Finding the biaxial strain in the (0001) plane that gives Zr4HfCN4 (R3m) a chosen mean nearest-neighbour distance

Let me now determine at which biaxial strain in the (0001) plane the mean nearest-neighbour distance of Zr4HfCN4 (R3m) equals 2.2957 Å to within 0.0030 Å. I calculate it with PET-MAD-S 1.6, running UPET. I can only run the calculation at -3, -1.5, 0, +1.5 and +3 %, so I will restrict the search to these settings.

I begin at 0 %, which gives 2.2807 Å. The current result is too low. I use the fact that stretching a crystal usually moves its atoms apart, so +3 % is the natural next step. It gives 2.3120 Å. Drawing a straight line through the last two results, I expect the target near +1.4 %. I take the closest available setting, +1.5 %, and get 2.2957 Å. This is close enough to the target of 2.2957 Å, and the search ends after three runs.

The next table gathers the runs described so far, listed in the order I ran them.

```
strain (%)  mean nearest-neighbour distance (Å)
0                                        2.2807
3                                        2.3120
1.5                                      2.2957
```